### Adjustment of the band gap of Ge3Sn3N8 (P-6) by variation of the strain along [1-100] under uniaxial stress

The question is at which strain along [1-100] under uniaxial stress the band gap of Ge3Sn3N8 (P-6) reaches 0.75 eV, within 0.01 eV. It is answered by PBEsol calculations in VASP 6.6.1. No settings other than -1, 0, +1 and +2 % are accessible for the runs.

The search is started at +1 %, where 0.72 eV results. The result is too low, and the direction cannot be told from a single run. At −1 %, 0.77 eV is then found.

About −0.2 % is obtained as a linear estimate from the last two runs. 0 % is the nearest setting available, and 0.75 eV is found there. The target of 0.75 eV is reached within the tolerance. No further settings were tried.